# Tuning the mean nearest-neighbour distance of BiSbTe3 (single layer) by biaxial strain in its plane

The biaxial strain in its plane giving BiSbTe3 (single layer) a mean nearest-neighbour distance of 3.008 Å (within 0.001 Å) is sought. Each run uses LDA in Quantum ESPRESSO 7.5. Runs are available only at 0, +0.8, +1.6 and +3.2 %.

Start at 0 %. Result: 3.002 Å. Value so far is too low. Since stretching a crystal usually moves its atoms apart, the next setting is +1.6 %, which gives 3.015 Å. From a linear fit to the last two runs, target near +0.74 %. Closest setting +0.8 % gives 3.008 Å. That meets the tolerance. No further runs needed.